# Finding the thickness of a film with (110) faces that gives AlAs (zinc blende) a set minimum direct gap

Goal: a minimum direct gap of 1.303 eV ± 0.040 eV for AlAs (zinc blende), by varying the thickness of a film with (110) faces. Calculations: PBE, SIESTA. All structures had been relaxed with r2SCAN first. Runs can be made at 6, 10, 14.1 and 18.1 Å only.

The first run, at 14.1 Å, gives 1.407 eV. Too high, but which way to go is not yet known. At 18.1 Å: 1.550 eV.

The last step led away from the target. The other side, at 6 Å, gives 0.549 eV. Since the target falls between 6 Å and 14.1 Å, the run at 10 Å follows and gives 1.299 eV. This lies within the tolerance. Done after four runs.